### Search among single layers for a target in-plane Young's modulus

The question was which of 11 single layers had an in-plane Young's modulus of 79.6 N/m, within 4.0 N/m. It was answered by WC calculations in SIESTA, one candidate after another. Before the search, the mean nearest-neighbour distance of each candidate was already known from earlier calculations:

| candidate | mean nearest-neighbour distance (Å) |
|---|---|
| WSeS | 2.46 |
| FeBr2 | 2.59 |
| BiSbTeSe2 | 2.92 |
| FeCl2 | 2.44 |
| TaSe2 | 2.60 |
| BSb | 2.16 |
| BN | 1.46 |
| TaS2 | 2.47 |
| ReSeS | 2.45 |
| InSbTeSe2 | 2.83 |
| TiSe2 | 2.56 |

Earlier results for single layers showed that those with a larger mean nearest-neighbour distance mostly had a lower in-plane Young's modulus. This guided the choice of candidates.

The first calculation, for WSeS, gave an in-plane Young's modulus of 130.1 N/m.

To bring the value down, a larger mean nearest-neighbour distance was needed. InSbTeSe2, with a mean nearest-neighbour distance of 2.83 Å, came next and gave 56.9 N/m.

The straight line through the two latest results met the target at a mean nearest-neighbour distance of about 2.72 Å, and TaSe2, at 2.60 Å, was the nearest candidate left. It gave 80.3 N/m.

This crystal met the target of 79.6 N/m and was therefore the one sought.